### Screening films that contain mercury for a given ionisation energy

Among 12 films that contain mercury, one with an ionisation energy of 6.08 eV within 0.03 eV is sought. Each candidate is calculated separately using r2SCAN in VASP.

The following table gives the band gap of every candidate. These values come from earlier calculations.

| candidate | crystal structure | film | band gap (eV) |
|---|---|---|---|
| CdHgSeS(11-20) | R3m | 6.5 Å | 1.5 |
| MgBeHgS3(11-20) | P3m1 | 7.7 Å | 2.3 |
| Cd3Hg2Se2S3(11-20) | R3m | 8.6 Å | 1.4 |
| HgPbS2(11-20) | R3m | 4.1 Å | 2.2 |
| Zn2CdHg3Te6(010) | Cm | 13.4 Å | 1.3 |
| Ag2HgSiTe4(100) | I-42m | 9.4 Å | 0.5 |
| Mg2ZnHgO4(010) | Amm2 | 12.0 Å | 0.8 |
| ZnHgS2(11-20) | R3m | 4.0 Å | 2.2 |
| Mg3HgSe2S2(11-20) | P3m1 | 10.4 Å | 2.1 |
| Mg2Cd2HgTeSe4(100) | C2 | 9.7 Å | 1.6 |
| CdHgTeS(11-20) | R3m | 6.7 Å | 1.5 |
| Mg2Hg2SeS3(11-20) | R3m | 4.2 Å | 2.9 |

Among films that contain mercury, a larger band gap has mostly gone together with a higher ionisation energy in earlier results, and the choice was made accordingly. Starting with Cd3Hg2Se2S3(11-20), the calculated ionisation energy is 5.90 eV. The result is too low, so a crystal with a larger band gap is chosen next: Mg2Cd2HgTeSe4(100), with 1.6 eV. It gives 6.09 eV. The search ends here, as this crystal fits the target. In total, two runs were made.